A search over biaxial strain in the (001) plane for the wanted density of Cu3Pd (Cu3Au type)

Take Cu3Pd (Cu3Au type). We change its biaxial strain in the (001) plane until the density is 10.379 g/cm³, within 0.010 g/cm³. The calculations are LDA, done in GPAW. The catch is that runs exist for -2, -1, 0, +1 and +2 % and for nothing in between.

Start with +2 %. The value comes out at 10.340 g/cm³. Right now we are too low. From physics, stretching a crystal usually lowers its density. So the next run should use +1 %. That run gives 10.385 g/cm³.

That result falls inside the tolerance. The search ends here, with two runs in total. If we interpolate between the runs, we get about +1.13 % for exactly 10.379 g/cm³.